This search covers 12 crystals of space group F-43m that contain oxygen. The goal is a mean nearest-neighbour distance of 2.2463 Å, within 0.0100 Å. Each candidate is calculated in turn with SevenNet-l3i5 in SevenNet.

The mean atomic masses of all candidates are known in advance. They are shown below.

\begin{tabular}{lr}
\hline
candidate & mean atomic mass (u) \\
\hline
CaZrSnPbO6 & 55.3 \\
CsLiCrO4 & 36.5 \\
Cu4SiSnO8 & 37.8 \\
CaAlPbBiO6 & 57.9 \\
BaLiPrTeO6 & 50.9 \\
Cu8SeSO2 & 54.3 \\
BaSrHfSnO6 & 61.8 \\
Al4CdSnO8 & 33.4 \\
ZnIn4CdO8 & 54.6 \\
HgSO4 & 49.4 \\
BaZrSnPbO6 & 65.0 \\
BaSrZrSnO6 & 53.1 \\
\hline
\end{tabular}

The choice of candidate relies on earlier results for crystals of space group F-43m that contain oxygen. In those results, the mean nearest-neighbour distance is mostly larger where the mean atomic mass is higher. First, HgSO4 is calculated. It gives 1.6062 Å. The last result is too low. A higher mean atomic mass should help, so BaZrSnPbO6 (65.0 u) is calculated. It gives 2.2626 Å. The last two results, joined by a straight line, suggest a mean atomic mass of about 64.6 u. BaSrHfSnO6 is nearest among those left, at 61.8 u. It gives 2.2503 Å. The search is complete after three runs. This crystal meets the target.